## Data for SnSeS (P2_1/m): volume per atom against biaxial strain in the (100) plane

For SnSeS (P2_1/m), the biaxial strain in the (100) plane is to be found at which the volume per atom equals 23.87 Å³ to within 0.04 Å³. The question is answered by calculations with PBE+D3(BJ), using Quantum ESPRESSO 7.5. No settings other than -1.6, -0.8, 0, +0.8 and +1.6 % were considered in the calculations.

At 0 %, the first run yields 24.07 Å³.

The next run used -1.6 %, which gave 23.62 Å³. This setting was chosen on the side indicated by physics, since stretching a crystal usually gives it more volume and the preceding value was too high.

The last two runs, joined by a straight line, place the target at about -0.71 %. At -0.8 %, the nearest setting available, 23.87 Å³ is obtained.

The deviation from the target is within the tolerance. The search was therefore closed.